A crystal with the wanted mean nearest-neighbour distance among crystals that contain bismuth

The task here is to pick out, from 12 crystals that contain bismuth, one with a mean nearest-neighbour distance of 2.09 Å to within 0.04 Å. The mean nearest-neighbour distance is calculated one crystal after another, using PBE+D3(BJ) in the unnamed code.

The candidates, with their mean atomic mass, which is known already:

| candidate | structure | mean atomic mass (u) |
|---|---|---|
| Bi3Te2Se | P3m1 | 160.2 |
| Bi2S | P-3m1 | 150.0 |
| BiI | zinc blende | 167.9 |
| Cd2BiCl | R3m | 117.3 |
| BiSbSe3 | P2_1/m | 113.5 |
| BiSb3Te2Se3S | Cm | 109.8 |
| BiSbTe2Se | P2_1/m | 133.0 |
| VBiP2Br2 | Pm | 80.3 |
| Bi2Sb2Te3S3 | C2/m | 114.0 |
| Al2BiBr | Cm | 85.7 |
| TiBiO3 | R-3 | 61.0 |
| VBiSe4 | P2_1/m | 96.0 |

Past results on crystals that contain bismuth point one way. A higher mean atomic mass usually comes with a larger mean nearest-neighbour distance, and that helps decide what to try.

Starting with BiI, the calculated mean nearest-neighbour distance is 3.22 Å. That's too high, so next is a crystal with a lower mean atomic mass: TiBiO3, at 61.0 u. It gives 2.00 Å. A linear estimate from the two most recent results suggests a mean atomic mass of approximately 68.9 u. The nearest remaining candidate is VBiP2Br2, with 80.3 u, which yields 2.48 Å. Nothing found after three runs. The goal was 2.09 Å, and the results point to a mean atomic mass somewhere between 61.0 u and 80.3 u. No candidate left to try sits in that range. The nearest value came from TiBiO3, with 2.00 Å.